Aim: find the strain along [100] under uniaxial stress at which GeSnO4 (Pmn2_1) has a volume per atom of 11.107 Å³, within 0.008 Å³, using MACE-MPA-0+D3(BJ) in MACE. Calculations can be done at 0, +1.5, +3 and +4.5 % and at no other settings.

The search starts at 0 %, which gives 10.951 Å³. The value so far is too low. Since stretching a crystal usually gives it more volume, the next run uses +1.5 %, which gives 11.002 Å³. A straight line through the last two runs reaches the target at about +4.6 %. The nearest available setting, +4.5 %, gives 11.104 Å³. This is within tolerance of the target, so the search ends.

All runs described above, in the order they were made:

| strain (%) | volume per atom (Å³) |
|---|---|
| 0 | 10.951 |
| 1.5 | 11.002 |
| 4.5 | 11.104 |